## Picking a crystal from crystals of two elements by its cohesive energy

Among 15 crystals of two elements, the search looks for one whose cohesive energy comes to 5.34 eV/atom, give or take 0.20 eV/atom, calculating candidates one by one with AFQMC in the unnamed code with VASP 6.6.1. The crystal structures used here had previously been brought to equilibrium with r2SCAN+rVV10. For every candidate, the mean atomic mass is known in advance and given in the following table.

| candidate | structure | mean atomic mass (u) |
|---|---|---|
| BN | P6_3/mmc | 12 |
| BN | zinc blende | 12 |
| PbS | P4/nmm | 120 |
| CO2 | P4_2/mnm | 15 |
| PbO | P4/nmm | 112 |
| BN | P-6m2 | 12 |
| SrO | P4/nmm | 52 |
| CO2 | rutile | 15 |
| BeC2 | rutile | 11 |
| BN | wurtzite | 12 |
| CS2 | rutile | 25 |
| ZnS | Cmcm | 49 |
| MoSe2 | R3m | 85 |
| CdS | Cmcm | 72 |
| PbS | Cmcm | 120 |

Among crystals of two elements, the mean atomic mass and the cohesive energy tend to move in opposite directions in earlier results, so a higher mean atomic mass points to a lower cohesive energy. This helps decide where to look.

1. To start with, ZnS is calculated and gives 2.82 eV/atom.
2. The result falls short, which calls for a crystal with a lower mean atomic mass. The choice falls on BeC2, at 11 u, and the calculation gives 5.47 eV/atom.

This is within the tolerance of the target value, so this crystal is the answer.